### Setting the volume per atom of AlBN2 (P-4m2) by biaxial strain in the (001) plane

Calculations with r2SCAN in VASP were run to find the biaxial strain in the (001) plane that brings the volume per atom of AlBN2 (P-4m2) to 7.667 Å³, within 0.020 Å³. For this search, the permitted settings are -3.6, -2.4, -1.2 and 0 % and no others.

At −1.2 %, the first run gives 7.935 Å³. Because stretching a crystal usually gives it more volume, a value that is too high calls for a move toward −3.6 %. The run there gives 7.663 Å³. Since the result falls within the tolerance of the target, the search ends. For exactly 7.667 Å³, interpolation between the runs suggests a setting of about −3.56 %.